Which of 12 crystals that contain cadmium has a transverse speed of sound of 1.90 km/s, within 0.05 km/s? To find out, we run LDA calculations in VASP 6.6.1, one candidate per run.

Earlier calculations have the volume per atom for all the candidates, listed below.

```
candidate       structure  volume per atom (Å³)
Cd4TeSe2S              Pm                 27.79
ZnCdTe2             P-4m2                 29.99
CdS              wurtzite                 24.06
Cd2C         antifluorite                 15.69
MgZn2CdO4            P3m1                 12.44
CdHgS2              P-4m2                 24.44
CaCdSi2O6            C2/c                 11.80
Cd4Te2SeS            Pmm2                 29.22
Zn3Cd2Se2S3           R3m                 21.99
Be3CdSe3S             R3m                 18.31
MgZn2CdO4           P-4m2                 12.40
ZnCd3Te4            P-43m                 31.52
```

Here is what guides the choice: among crystals that contain cadmium, a larger volume per atom mostly goes with a lower transverse speed of sound, going by earlier results.

We start with MgZn2CdO4 (P3m1), whose transverse speed of sound comes out as 2.42 km/s.

That is too high, so a crystal with a larger volume per atom comes next: Zn3Cd2Se2S3, with a volume per atom of 21.99 Å³. It gives 2.21 km/s.

The value is too high. A crystal with a larger volume per atom is taken next, CdHgS2 (24.44 Å³), and gives 1.64 km/s.

Taking a straight line through the last two results, the target lands at a volume per atom near 23.32 Å³, so we try CdS, at 24.06 Å³, and get 1.90 km/s.

This is the crystal that meets 1.90 km/s, and we stop.